Screening crystals that contain bromine to match a target maximum zone-centre phonon frequency without LO shift

Which of 11 crystals that contain bromine had a maximum zone-centre phonon frequency without LO shift of 85 cm⁻¹, within 6 cm⁻¹? To find out, we calculated the maximum zone-centre phonon frequency without LO shift of one candidate at a time, using PBEsol in GPAW. We began by looking up the volume per atom of each candidate, which earlier calculations had already provided. These values are collected here.

```
candidate          structure  volume per atom (Å³)
LuCuBrN                 P3m1                 17.85
RbCdBr3     cubic perovskite                 32.38
Cs2BrCl               P4/mmm                 36.13
AgSn2AsBr2             P-6m2                 26.22
RbCaBr3     cubic perovskite                 35.59
Cs5Br4Cl                I4/m                 45.49
CuAgBrCl                P3m1                 23.52
CuAg2Br3               P-3m1                 21.35
RbSn2AsBr2             P-6m2                 31.04
CsGeBr3     cubic perovskite                 32.60
CsPbIBr2              P4/mmm                 43.40
```

We used a trend seen in earlier results for crystals that contain bromine: those with a larger volume per atom mostly had a lower maximum zone-centre phonon frequency without LO shift. This guided which candidate we picked.

The search started with LuCuBrN. The calculation gave 608 cm⁻¹. The result was above the target. We therefore picked CsPbIBr2, with a larger volume per atom of 43.40 Å³, and got 87 cm⁻¹. That was close enough, and we had found the crystal we were after.